## A target density among crystals of space group C2

We search 11 crystals of space group C2 for a density of 4.96 g/cm³, with a tolerance of 0.10 g/cm³. Candidates are calculated one by one using Stillinger-Weber in LAMMPS 22 Jul 2025. Each candidate's mean atomic mass is already available. The table lists it.

```
candidate,mean atomic mass (u)
Zn6Te2Se3S,76.4
Zn6Te4SeS,84.5
Cd6TeS5,80.2
Hg6TeSe3S2,136.0
Zn4Hg2Te4SeS,107.0
ZnCd5Se6,91.8
Cd2SeS,84.0
Zn6TeSe3S2,68.4
Zn2Cd4TeS5,72.4
Zn4Te2SeS,78.5
CdHg5Te2Se2S2,132.7
```

The search is guided by earlier results for crystals of space group C2: where the mean atomic mass is higher, the density is mostly higher too. For Zn6Te2Se3S, the first candidate, the calculation gives 5.24 g/cm³. The value is too high. Zn2Cd4TeS5, with a lower mean atomic mass of 72.4 u, comes next and gives 4.90 g/cm³. The search ends with this crystal, which meets the target after two runs.